Among 13 films with (110) faces, we look for one whose maximum atomic spin moment comes to 0.85 μB within 0.10 μB, calculating the maximum atomic spin moment with PBEsol in GPAW 26.7.0 for one candidate after another. As a starting point, the following table lists the mean nearest-neighbour distance for each candidate, as known from earlier calculations.

```
candidate      crystal structure                     film  mean nearest-neighbour distance (Å)
FeRu2Sn(110)             Heusler                    8.7 Å                                 2.57
VNiSi(110)          half-Heusler                    3.8 Å                                 2.25
Mn2AuIr(110)              P4/mmm                    7.9 Å                                 2.62
CoPt(110)                 P4/mmm                    9.4 Å                                 2.57
MnAu2(110)                I4/mmm                    4.7 Å                                 2.74
Fe5Ni2(110)                    –  14 Å, Ni at the surface                                 2.39
AlCoPtIr(110)                  –   8 Å, Pt at the surface                                 2.49
MnNi2Sb(110)             Heusler                    8.4 Å                                 2.50
MnAl2Fe(110)              P4/mmm                    6.1 Å                                 2.47
TiVFe2(110)               P4/mmm                    6.1 Å                                 2.41
MnAlAu2(110)             Heusler                    6.7 Å                                 2.71
Fe2CoPd(110)              P4/mmm                    5.7 Å                                 2.44
TiInF4(110)                P-43m                    7.2 Å                                 1.94
```

The candidates are chosen with a rule drawn from earlier results for films with (110) faces, in which those with a larger mean nearest-neighbour distance have mostly shown a larger maximum atomic spin moment.

The first candidate is Mn2AuIr(110), whose maximum atomic spin moment comes out as 3.76 μB.

This is too high, so a crystal with a smaller mean nearest-neighbour distance comes next: VNiSi(110), whose mean nearest-neighbour distance is 2.25 Å. It gives 0.87 μB.

With this value inside the tolerance, the crystal in question has been found.